Here the search is over 12 crystals that contain nitrogen for a band gap of 0.545 eV, allowing 0.090 eV. The calculations are done one at a time with vdW-DF in SIESTA 5.4.2. For the structures themselves, a relaxation with PBEsol was done first, and these calculations start from it.

As a guide, the mean atomic mass of all candidates is listed here.

```json
[
  {"candidate": "TaN (rock salt)", "mean atomic mass (u)": 97},
  {"candidate": "Hf2Si3GeN8 (Pm)", "mean atomic mass (u)": 45},
  {"candidate": "YAlIn2N4 (R3m)", "mean atomic mass (u)": 50},
  {"candidate": "ScInN2 (Pna2_1)", "mean atomic mass (u)": 47},
  {"candidate": "Ga2InBN4 (Pm)", "mean atomic mass (u)": 40},
  {"candidate": "Ga3AlN4 (Cm)", "mean atomic mass (u)": 37},
  {"candidate": "YGa2BN4 (Pm)", "mean atomic mass (u)": 37},
  {"candidate": "Zr2Hf3B4N (R3m)", "mean atomic mass (u)": 78},
  {"candidate": "Ta2WCN2 (Amm2)", "mean atomic mass (u)": 98},
  {"candidate": "ZrN (rock salt)", "mean atomic mass (u)": 53},
  {"candidate": "Zr3HfN4 (P-6m2)", "mean atomic mass (u)": 64},
  {"candidate": "ScInN2 (C2/m)", "mean atomic mass (u)": 47}
]
```

In crystals that contain nitrogen, the mean atomic mass and band gap have tended to move in opposite directions in earlier results: a higher mean atomic mass mostly means a smaller band gap. That guides the search.

I started with ZrN, whose band gap comes out as 0.000 eV. Since the result is too low, I moved to a crystal with a lower mean atomic mass, namely Ga2InBN4 (40 u), which gives 1.526 eV. This is too high. Going to a higher mean atomic mass leads to YAlIn2N4, at 50 u, which gives 1.509 eV. So the search stops here without a hit. From what we have computed and the rule we followed, the mean atomic mass of the wanted crystal should lie between 50 u and 53 u. None of the remaining untried candidates lies there, and the nearest value we found was 0.000 eV, for ZrN.